Question: at which biaxial strain in the (100) plane does the volume per atom of AlB5N6 (Cm) reach 6.392 Å³, within 0.020 Å³? Answered by calculations with LDA in VASP 6.6.1. Given: calculations can be carried out at -3.6, -2.4, -1.2 and 0 % and at no intermediate or further setting.

Run 1 (0 %): 6.470 Å³.

It is known that stretching a crystal usually gives it more volume. With the value too high, the search moves to −2.4 %, which gives 6.224 Å³.

The linear estimate is about −0.8 %, and the nearest setting available is −1.2 %. It gives 6.346 Å³.

The target 6.392 Å³ falls between the results for −1.2 % and 0 %, which are adjacent settings. Both miss the tolerance. Closest: −1.2 %, at 6.346 Å³. A straight line between the two results crosses the target near −0.8 %.